## Share of Hf replaced by Ti as a means of setting the lattice parameter a of La2Hf2O7 (Fd-3m)

This study seeks the share of Hf replaced by Ti that brings the lattice parameter a of La2Hf2O7 (Fd-3m) to 10.6964 Å, within 0.0200 Å, by means of PBEsol calculations with VASP. Calculations could be carried out only at 0, 25, 50, 75 and 100 %.

A first calculation is made at 25 %, giving 10.6078 Å. The value lies below the target. To establish the direction of change, a second run at 75 % is made, giving 10.4484 Å. Since the previous step led away from the target, the next calculation is placed on the other side, at 0 %, yielding 10.6859 Å. The result agrees with the target of 10.6964 Å within the tolerance, which concludes the search.